Here the search is over 11 crystals of three elements for a band gap of 1.397 eV, allowing 0.200 eV. The calculations are done one at a time with r2SCAN+D3(BJ) in VASP 6.6.1. All structures used here come from an earlier relaxation with PBEsol.

The mean atomic mass is already known for every candidate, as listed below.

| candidate | structure | mean atomic mass (u) |
|---|---|---|
| GaInP2 | P-4m2 | 61.6 |
| Mg6ZnS7 | R-3m | 31.1 |
| Li3BrCl2 | Immm | 28.6 |
| Si3GeO8 | P3 | 23.7 |
| GeSn4C | Imm2 | 93.2 |
| Zn3CdSe4 | P3m1 | 78.1 |
| Ba3SnS5 | I4/mcm | 76.8 |
| SiGeSn2 | R3m | 84.5 |
| Al5As3P2 | R3m | 42.2 |
| GaInBi2 | P-4m2 | 150.6 |
| Ga3SbAs2 | P3m1 | 80.1 |

For crystals of three elements, earlier results show that those with a higher mean atomic mass mostly have a smaller band gap. That helps decide which candidate to try next.

The first candidate is SiGeSn2, with a band gap of 0.249 eV. Since the result is too low, I moved to a crystal with a lower mean atomic mass, namely GaInP2 (61.6 u), which gives 1.422 eV. So this is the one, and the search ends after two runs.